Using SevenNet-0 in SevenNet, I looked for the share of As replaced by Sb that brings the lattice parameter a of In2AsP (P3m1) to 4.270 Å, to within 0.007 Å. Keep in mind that we can run it at 0, 33.3, 66.7 and 100 %, and at no other setting.

Starting at 66.7 %, the result was 4.375 Å. That is too high, and from one run alone it isn't clear which way to go, so the second run was at 33.3 %. It gave 4.328 Å. That step went the right way but not far enough, so the next run was at 0 %, further on. It gave 4.274 Å. That meets the target within the tolerance, so there was no need to go further. In all, the search used three runs.